Take Mo2SeS3 (single layer). We change its strain along a shortest lattice vector under uniaxial stress until the effective electron mass is 0.46 mₑ, within 0.01 mₑ. The calculations are PBE, done in PySCF. The geometries were fixed in advance. They had been relaxed with PBEsol. Nothing between the listed points is computed. The available settings are -1.2, 0, +1.2 and +2.4 %.

At 0 %, the first run gives 0.50 mₑ. The value is above the target. We do not yet know the direction, so the next run is at +2.4 %. That gives 0.44 mₑ.

A linear estimate from the last two points puts the target near +1.6 %. We run at +1.2 %, the closest available setting. That gives 0.46 mₑ. This meets the target 0.46 mₑ within the tolerance. No more runs are needed.